Using PET-OMat-S in UPET 0.3.1, I calculate the bulk modulus of one candidate at a time, looking among 10 crystals that contain zirconium for a value of 229.91 GPa within 6.00 GPa.

Earlier calculations give the volume per atom of each candidate:

```
candidate          volume per atom (Å³)
Zr2TiTaSi8 (C222)                 15.56
Zr2Ta3N5 (I4/mmm)                 11.34
Zr3HfN4 (R-3m)                    12.02
Zr3CN2 (I4/mmm)                   12.45
Zr3HfTiN5 (Imm2)                  11.59
ZrAgGe (I4/mmm)                   18.75
ZrRu2Si2 (I4/mmm)                 15.70
ZrW5N6 (P-31m)                    10.52
ZrInAuPd (P4mm)                   19.80
Zr5HfN6 (Pmmm)                    12.05
```

I rely on a trend from earlier results for crystals that contain zirconium: those whose volume per atom is larger mostly have a bulk modulus that is lower.

The first candidate is ZrInAuPd, and its bulk modulus comes out as 88.68 GPa. Too low. I pick Zr3CN2, with a smaller volume per atom of 12.45 Å³, and get 232.45 GPa. That puts it within the tolerance of the target, so this is the crystal sought, found after two runs.